For ZrHfO4 (P-4m2), the strain along [100] under uniaxial stress is adjusted until the volume per atom comes to 11.35 Å³, within 0.01 Å³. The volume per atom is calculated with PBE in GPAW 26.7.0. Runs are available only at -2, -1, 0, +1 and +2 %.

The first run, at 0 %, gives 11.38 Å³.

So far the result is too high. Because stretching a crystal usually gives it more volume, the search moved to −1 %. That run gave 11.35 Å³.

This is within the tolerance of the target, so the search stops.